The question is which of 14 crystals that contain gadolinium has a longitudinal speed of sound of 3.0 km/s, within 0.1 km/s. The longitudinal speed of sound was calculated for one candidate at a time, with MACE-MPA-0 in MACE. For each candidate, the mean nearest-neighbour distance from earlier calculations is as follows.

| candidate | structure | mean nearest-neighbour distance (Å) |
|---|---|---|
| GdCo4Ni | Cmmm | 2.48 |
| GdYCuO4 | Cmcm | 2.13 |
| CeGd2O3 | I-4m2 | 2.33 |
| GdGa3O6 | C2/m | 1.92 |
| GdPt3 | Cu3Au type | 2.94 |
| LaGdV2O8 | I-4m2 | 1.86 |
| GdGa2InO6 | Cm | 1.97 |
| GdYO2 | R3m | 2.27 |
| GdCdHg | P6_3/mmc | 3.03 |
| GdY2N3 | P-3m1 | 2.47 |
| GdGaO3 | cubic perovskite | 2.09 |
| GdGaO3 | R3c | 2.03 |
| GdAlO3 | C2/m | 1.93 |
| GdS | rock salt | 2.81 |

The choice of the next candidate is guided by earlier results for crystals that contain gadolinium, in which a larger mean nearest-neighbour distance mostly coincided with a lower longitudinal speed of sound. Starting with CeGd2O3, the result is 3.9 km/s. The value is too high. Moving to a larger mean nearest-neighbour distance, the next candidate was GdS, with 2.81 Å, and it gave 4.4 km/s. This result for GdS runs against the expected trend, so the mean nearest-neighbour distance cannot be relied on entirely. Since the result is above the target, I chose a crystal with a larger mean nearest-neighbour distance, namely GdCdHg (3.03 Å), which gave 3.0 km/s. This crystal is therefore the one that was sought.